The in-plane stress of Zn7Se3S4 (R3m) depends on the biaxial strain in the (0001) plane. The aim is a value of −3.592 GPa, within 0.300 GPa. The runs use MACE-MPA-0 in MACE. Calculations are available only at -2.4, -1.2, +1.2 and +2.4 %.

The first run is at −1.2 %. It gives −1.665 GPa. A result that is too high calls for a change of setting. The change is chosen because more stretching needs more tensile stress. −2.4 % is taken next. It yields −3.481 GPa. This is within the tolerance. The search ends here.